# Setting the lattice parameter a of MgZnW2O8 (P2) through the pressure

Calculations with PBE in VASP are used to find the pressure that brings the lattice parameter a of MgZnW2O8 (P2) to 4.6738 Å, within 0.0080 Å. Calculations are available only at the following settings: 0, 4, 8 and 12 GPa.

The first run, at 0 GPa, gives 4.7382 Å. It is known that pressure usually shortens the lattice parameters. As the value is too high, the search moves to 4 GPa and obtains 4.6911 Å. The direction was right and the distance too short. At 12 GPa, the value is 4.6135 Å. Between 4 GPa and 12 GPa the target is crossed, so 8 GPa is tried next, with a result of 4.6501 Å. The target of 4.6738 Å falls between the results for 4 GPa and 8 GPa, which are neighbours among the available settings. Neither result is within the tolerance, so the search ends without a match. The nearest value, 4.6911 Å, comes from 4 GPa, and linear interpolation places the target at about 5.7 GPa.